We are looking for a crystal among 14 crystals of space group C2 whose mean nearest-neighbour distance is 1.960 Å, give or take 0.040 Å. Each candidate is calculated separately with PET-OMat-S in UPET. The table below lists the mean atomic mass of each candidate, which is already known.

| candidate | mean atomic mass (u) |
|---|---|
| V2Mo8Si3Ge3 | 73.23 |
| Hf2Nb4B3C2 | 71.37 |
| Mg3Zn3Al4N8 | 27.17 |
| V2MnCuS7 | 40.44 |
| W2MoSi4Ge2 | 80.14 |
| Al3In5Te8 | 104.74 |
| Zn2Ge2SbP3 | 61.34 |
| Al2In5N7 | 51.87 |
| Ta2Nb4CN2 | 85.95 |
| Al2GaIn5Te8 | 107.41 |
| ZrHfSi3Ge | 71.10 |
| Co4Ag | 68.72 |
| In3Au7 | 172.32 |
| Si3Ge3N8 | 29.59 |

Earlier results for crystals of space group C2 show that those with a higher mean atomic mass mostly have a larger mean nearest-neighbour distance. We use this to guide the choice.

For Ta2Nb4CN2, the first crystal we try, the result is 2.175 Å.

Too high. We pick Zn2Ge2SbP3, whose mean atomic mass is lower at 61.34 u, and obtain 2.405 Å.

The result for Zn2Ge2SbP3 breaks the rule of thumb, a reminder that the mean atomic mass is not the only factor. The search continues. Since the result is too high, the next candidate should have a lower mean atomic mass. We take Mg3Zn3Al4N8 (27.17 u) and get 1.955 Å.

That matches the target within the tolerance, and the search ends with this crystal.